Using HSE06@PBE in GPAW, candidates from 12 crystals that contain potassium are calculated one after the other until one has a band gap within 0.100 eV of 3.288 eV. Structures were relaxed beforehand with r2SCAN. Below, each candidate with its mean atomic mass, which is known beforehand.

| candidate | structure | mean atomic mass (u) |
|---|---|---|
| K4CdAsP | R3m | 54 |
| K6ZnTe4 | P6_3mc | 74 |
| K3NaW2O6 | P-3 | 50 |
| KTlPb2I6 | Amm2 | 142 |
| K2GeSnCl6 | Pm | 48 |
| K2Te | antifluorite | 69 |
| Cs3KP2O6F2 | Pmn2_1 | 45 |
| RbK3Sn2I12 | P1 | 109 |
| K2AgSbS4 | Fddd | 55 |
| KHf2BiO6 | Amm2 | 70 |
| K3NaTe2O6 | P-3 | 41 |
| K2O | antifluorite | 31 |

Previous data on crystals that contain potassium link a higher mean atomic mass to a smaller band gap in most cases, and that steers which candidate comes next.

Starting with K6ZnTe4, the result is 2.296 eV.

Since this falls short, a candidate with a lower mean atomic mass is chosen: K4CdAsP (54 u), which returns 1.313 eV.

Against expectation, K4CdAsP lands further from the target. Clearly mean atomic mass is not the only factor, and the search continues. With the value too low, K2O comes next for its lower mean atomic mass of 31 u, and it gives 3.300 eV.

Close enough to 3.288 eV. This crystal is the one, found after three runs.